## Finding a suitable ionisation energy among sheets that contain iodine

This page records a search among 11 sheets that contain iodine for an ionisation energy of 6.66 eV (tolerance 0.03 eV). Each candidate was calculated individually with LDA as implemented in GPAW. Before these calculations, all structures were relaxed with r2SCAN+D3(BJ). The band gap of each candidate is known from earlier calculations and is listed in the table below.

```
candidate          form  band gap (eV)
ZrIN           2 layers          1.211
PbI2       single layer          2.367
Mg4I5Br3   single layer          3.820
SnPbI6         2 layers          0.737
BiSbS2I2       2 layers          1.495
YSbI6          2 layers          2.598
SbI3           2 layers          2.048
SbAsI6     single layer          2.011
HgI2           5 layers          1.143
MgI2           3 layers          3.662
BiI3           2 layers          2.359
```

Within sheets that contain iodine, the band gap and the ionisation energy have mostly risen together in earlier results, those with a larger band gap having a higher ionisation energy. The next candidate is chosen accordingly. The first candidate is YSbI6, whose ionisation energy comes out as 6.23 eV. The value lies below the target. Mg4I5Br3, whose band gap is larger at 3.820 eV, is therefore calculated next and gives 6.74 eV. Linear estimate from the last two points: target at a band gap of about 3.628 eV. Closest remaining candidate: MgI2, at 3.662 eV. Result: 6.69 eV. The result falls within the tolerance, so this crystal is the one that was looked for, and the search ends after three runs.